This search asks at which biaxial strain in the (0001) plane NaInO2 (R-3m) reaches a mean nearest-neighbour distance of 2.2812 Å, within 0.0010 Å. Quantum ESPRESSO with PBEsol supplies the values. The available runs use 0, +0.8, +1.6 and +2.4 %, and nothing lies in between.

We start at 0 % and obtain 2.2652 Å.

At this point the value is too low. The next run uses +1.6 %, because stretching a crystal usually moves its atoms apart, and it gives 2.2810 Å. With this value inside the tolerance, no further run is needed.